**Finding the right biaxial strain in its plane for the film height of GeTe (single layer)**

The goal is to find the biaxial strain in its plane at which the film height of GeTe (single layer) comes to 2.903 Å, give or take 0.007 Å. The tool for this is r2SCAN, run in VASP 6.6.1. Runs were possible at a fixed set of values, namely -1, 0, +1 and +2 %.

We start at 0 %. The result is 2.917 Å. So far the value is too high. To learn which way to move, we also run at -1 %. That gives 2.957 Å. The last step went the wrong way. So the next run is at +2 %, on the other side. It gives 2.847 Å. The target is caught between 0 % and +2 %. So we run at +1 %, inside that range. It yields 2.882 Å. The two neighbouring settings 0 % and +1 % enclose the target of 2.903 Å. Yet neither result lands within the tolerance. There is no setting in between to try. The best available is 0 %, at 2.917 Å. A linear estimate places the target near +0.4 %.